### Among crystals of space group Cmcm: a crystal with a target formation energy

Here, 12 crystals of space group Cmcm are candidates. One of them should have a formation energy of -2.898 eV/atom, within 0.100 eV/atom. The candidates are calculated one by one with r2SCAN, using VASP. Earlier work provides mean nearest-neighbour distance for each candidate, as listed in the following table.

| candidate | mean nearest-neighbour distance (Å) |
|---|---|
| BaZnSO | 2.29 |
| CsCu2Cl3 | 2.51 |
| AlSb | 2.74 |
| Y3NbO7 | 2.09 |
| Li2TeO4 | 1.87 |
| Hf3CN2 | 2.26 |
| Ca2AuC | 2.64 |
| CsAgO | 2.36 |
| Ag2SiO3 | 1.81 |
| SrPb | 3.29 |
| YBi2 | 3.24 |
| Hf3AlN | 2.36 |

Earlier results for crystals of space group Cmcm show that those with a larger mean nearest-neighbour distance mostly have a higher formation energy. This is used to guide the choice.

A first calculation is made for Y3NbO7. It gives -3.686 eV/atom. This is too low. So a crystal with a larger mean nearest-neighbour distance is taken next: CsAgO, with 2.36 Å. It gives -0.862 eV/atom. A straight line through the last two results puts the target at a mean nearest-neighbour distance of about 2.17 Å. Of the crystals left, Hf3CN2 comes nearest, with 2.26 Å. It gives -1.784 eV/atom. Among the untried candidates, none has a mean nearest-neighbour distance between 2.09 Å and 2.26 Å. This interval is where the wanted crystal is expected, given the results so far and the search rule. The search is therefore ended without a hit. The closest value was -3.686 eV/atom, for Y3NbO7.